# Which of the crystals of three elements has the wanted effective electron mass

The task is to find, among 9 crystals of three elements, a crystal whose effective electron mass is 0.799 mₑ to within 0.020 mₑ. The effective electron mass is computed with BLYP+D3 in SIESTA, one crystal after another. Previous calculations have already given the minimum direct gap of all candidates, summarised below.

| candidate | structure | minimum direct gap (eV) |
|---|---|---|
| MgGeAs2 | Pna2_1 | 0.618 |
| Sr2I3Br | P3m1 | 4.168 |
| MgZn3O4 | Pmm2 | 1.429 |
| CdHgCl4 | C2/m | 2.789 |
| Al3Sb2As | P3m1 | 0.539 |
| Ba4ClF7 | Pm | 5.899 |
| Ca2I3Br | P3m1 | 4.312 |
| ZnCdCl4 | C2/m | 3.761 |
| MgCdCl4 | C2/m | 3.887 |

Previous results for crystals of three elements indicate that the effective electron mass is mostly larger when the minimum direct gap is larger. That helps us choose among the candidates.

1. For Sr2I3Br, the first crystal we calculate, the effective electron mass is 0.689 mₑ.
2. With the value too low, the next choice is Ca2I3Br, which has a larger minimum direct gap of 4.312 eV and gives 0.809 mₑ.

This is the crystal that meets the target of 0.799 mₑ, so the search is complete.